The question here is at which share of Hg replaced by Cd the density of MgHg2Te3 (I-4m2) reaches 6.1 g/cm³, within 0.1 g/cm³. We answer it with PBEsol calculations in VASP. The list of possible settings is short: 0, 25, 50, 75 and 100 %. Nothing outside that list can be run.

First we try 75 %. The result is 5.5 g/cm³. The result is too low, and we need a second point to know which way to move. At 100 % we get 5.2 g/cm³. A straight line through the two most recent points crosses the target at about 25 %. Running at the nearest setting, 25 %, gives 6.2 g/cm³. Close enough, so no further runs are needed.

Every run mentioned so far appears in the table below, earliest first.

| share replaced (%) | density (g/cm³) |
|---|---|
| 75 | 5.5 |
| 100 | 5.2 |
| 25 | 6.2 |